Exercise: which of 10 crystals of two elements has a maximum atomic spin moment of 1.54 μB, within 0.08 μB? The maximum atomic spin moment is calculated with vdW-DF in SIESTA, one candidate at a time. The structures had been relaxed beforehand with a different method, PBE.

From earlier calculations, the candidates have the following values of density of states near the Fermi level.

| candidate | DOS within 0.2 eV of the Fermi level (states/eV per atom) |
|---|---|
| FePd3 (Pmmn) | 0.61 |
| MnCo3 (Pmmm) | 1.60 |
| FePd3 (Cu3Au type) | 0.84 |
| MnNi (P4/mmm) | 0.74 |
| FeNi (P4/nmm) | 0.86 |
| FePd (R-3m) | 0.91 |
| CrNi3 (R-3m) | 1.56 |
| CrPd3 (R-3m) | 1.22 |
| FePd3 (I4/mmm) | 0.68 |
| FePd3 (Fm-3m) | 0.66 |

For crystals of two elements, earlier results show that those with a higher density of states near the Fermi level mostly have a smaller maximum atomic spin moment, so the choice follows density of states near the Fermi level.

First, FeNi. Its maximum atomic spin moment comes out as 2.58 μB.

The result is above the target, so we move to a higher density of states near the Fermi level and take CrPd3, at 1.22 states/eV per atom. Result: 1.68 μB.

To bring the value down, we choose a higher density of states near the Fermi level. CrNi3 has 1.56 states/eV per atom and gives 0.33 μB.

The results so far and the rule guiding the search place the density of states near the Fermi level of the wanted crystal between 1.22 states/eV per atom and 1.56 states/eV per atom. No untried candidate lies in this range, so the search ends without a match. The closest result was that of CrPd3, at 1.68 μB.